NaI (rock salt): determination of the pressure that yields a specified volume per atom

The target is a volume per atom of 30.58 Å³ ± 0.10 Å³ for NaI (rock salt). The pressure is varied, and each setting is evaluated with PBE+D3(BJ) in CP2K 2026.2. Calculations are available only at 0, 0.5, 1 and 1.5 GPa.

At 0 GPa, the first calculation yielded 32.72 Å³.

Because pressure lowers the volume per atom, a result that is too high indicates on which side the next setting lies. 1 GPa was therefore run, giving 31.24 Å³.

Joining the last two results by a straight line puts the target at roughly 1.45 GPa. At 1.5 GPa, the nearest available setting, the result was 30.62 Å³.

This is within the tolerance of the target, and the search was ended after three runs.